Finding a crystal with a given effective electron mass among crystals of space group P2/m

The search ran over 11 crystals of space group P2/m, looking for an effective electron mass of 0.346 mₑ within 0.010 mₑ. Candidates were calculated one after another with LDA in CP2K. The table below gave the band gap for every candidate, taken from earlier calculations.

```
candidate	band gap (eV)
AlGaCu2O4	1.5
AlInCu2O4	1.0
As4Te4SeS	0.5
Y4AsClO4	0.7
YScGaInN4	1.5
Y2Sc2AlInN6	0.6
Sc2AlGa3N6	0.5
Y2ScInN4	0.6
Al4Se3S3	0.5
Sc2AlInN4	1.3
Al2Si2TeS	0.8
```

For crystals of space group P2/m, earlier results suggested that when the band gap was larger, the effective electron mass was mostly larger too. That steered the choice.

1. Our first calculation was for Al4Se3S3 and gave an effective electron mass of 0.281 mₑ.
2. The value was too low. Next came Y4AsClO4, a crystal with a larger band gap (0.7 eV), and it gave 0.629 mₑ.
3. It was too high, so we went for a crystal with a smaller band gap. That was Y2Sc2AlInN6, at 0.6 eV, and it came out at 0.344 mₑ.

So this crystal was the one, and the search ended.